### Search among crystals that contain titanium for a wanted electronic permittivity

Calculations with PBEsol in VASP were run one candidate at a time to find which of 8 crystals that contain titanium had an electronic permittivity of 2.8, within 0.1. Earlier calculations had given the band gap for every candidate. The values were as follows.

```
candidate           band gap (eV)
ZrTiGe2O6 (Fm-3m)            1.65
ZrTiSnPbO6 (R3m)             2.01
Li8TiO6 (R-3)                3.41
Sr3HfTi2O9 (P-3m1)           2.21
Zr2HfTiO8 (Imm2)             2.56
ZrTiPb2O6 (Imm2)             2.30
PbTiO3 (P4mm)                1.65
TiSiGeSnO8 (P1)              3.22
```

We used a trend seen in earlier results for crystals that contain titanium: a larger band gap mostly went with a lower electronic permittivity.

The first candidate was PbTiO3, whose electronic permittivity came out at 7.2. With the result too high, we chose TiSiGeSnO8, whose band gap of 3.22 eV was larger. Its calculation gave 2.8. This was the crystal in question, found after two runs.